At which strain along [001] under uniaxial stress does the minimum direct gap of SnSiO4 (I4_1md) reach 1.889 eV, within 0.010 eV? Calculations with PBE+D3(BJ) in SIESTA 5.4.2 answer this. The crystal structures were relaxed beforehand with a different method, PBE. We can run the calculation at -0.5, 0, +0.5 and +1 % only.

The calculation at 0 % comes first. It gives 1.925 eV.

The result is too high. To find which way to go, the next run is at +1 %. It gives 1.811 eV.

From the last two runs, a straight line puts the target at about +0.32 %. The nearest setting is +0.5 %. There we get 1.867 eV.

No available setting hits 1.889 eV. It lies between the results for 0 % and +0.5 %, and both are outside the tolerance. The best is +0.5 %, with 1.867 eV. A straight line between the two results gives about +0.31 %.